## Adjusting the biaxial strain in the (001) plane to set the density of ZrGeO4 (I4_1/a)

For ZrGeO4 (I4_1/a), the aim was to find the biaxial strain in the (001) plane at which the density came to 6.137 g/cm³, to within 0.010 g/cm³. This was done by calculations with PET-MAD-S 1.6, using UPET. Only the settings -1.5, -0.75, 0, +0.75 and +1.5 % were open to calculation.

Starting at 0 %, the calculation gave 6.025 g/cm³. The value obtained so far was too low. Since stretching a crystal usually lowers its density, the next run used -0.75 %, which gave 6.078 g/cm³. A linear estimate from the last two runs placed the target near -1.58 %. The run was made at the nearest available setting, -1.5 %, and gave 6.130 g/cm³. Since the value was within the tolerance, the search concluded, having required three runs in all.